**Screening crystals that contain scandium by effective hole mass: a guide for beginners**

In this example we have 12 crystals that contain scandium and want to find one whose effective hole mass is 0.989 mₑ, within 0.070 mₑ. The effective hole mass is calculated for one candidate at a time, using PBEsol in the unnamed code.

We can draw on earlier calculations here, since they give the minimum direct gap of every candidate. The table that follows summarizes them.

```
candidate           minimum direct gap (eV)
Sc7AlN8 (Fmm2)                         1.31
ScGa2InO6 (P-3m1)                      2.33
ScAl2Ga3P6 (P3m1)                      1.55
ScVPb2O6 (Amm2)                        2.23
LaScAl2O6 (I-42m)                      3.10
Sc3AlInN5 (Cm)                         1.42
YScTa2O8 (Cm)                          3.89
Sc2AlN3 (Immm)                         1.53
ScAlAsN (P3m1)                         1.63
Sc4AlInN6 (C2/m)                       1.61
KScHf2O6 (I-42m)                       3.29
La2ScInO6 (P2_1/c)                     4.24
```

We can let earlier results guide the search. Among crystals that contain scandium, those with a larger minimum direct gap have mostly also shown a larger effective hole mass.

A first calculation for ScVPb2O6 gives 0.536 mₑ.

That falls short of the target, so we move to a larger minimum direct gap and calculate LaScAl2O6 (3.10 eV). The result is 1.008 mₑ.

With this result we have found the crystal we were after, and no further calculations are needed. In total, the search for 0.989 mₑ took two runs.